The aim was to find the pressure at which the minimum direct gap of PHF2 (P2_12_12_1) came to 2.92 eV, within 0.04 eV. The runs used LDA in Quantum ESPRESSO 7.5. The atomic positions and cells came from an earlier relaxation with r2SCAN+D3(BJ). Only a fixed set of settings was available for the simulations: 0, 1.5, 3 and 6 GPa.

The initial run was made at 6 GPa and gave 2.15 eV.

The first run had used the setting at one end of the range, and its value came out too low. That left only settings on one side, so the next run used 3 GPa, which gave 2.44 eV.

The result moved toward the target without reaching it, so the search continued to 0 GPa, which gave 2.92 eV.

That was close enough to 2.92 eV, and the search ended after three runs.